This section determines the biaxial strain in the (100) plane for which AlIn3Sb4 (Pmm2) has a minimum direct gap of 0.415 eV, with a tolerance of 0.002 eV. The calculations were done with VASP 6.6.1 at the revTPSS level. Structures were taken from a prior relaxation with PBEsol. Settings other than -1.5, -0.75, 0 and +0.75 % cannot be run.

The search starts at 0 %, with a result of 0.376 eV. The value lies below the target. To fix the direction, a further run at +0.75 % is made. It gives 0.255 eV. Direction incorrect. The next run at -1.5 %, on the other side, gives 0.418 eV. The target lies between the results at -1.5 % and 0 %, so the next run is at -0.75 %, between them. It gives 0.414 eV. The result is within the tolerance, so no further runs are needed. Total: four runs.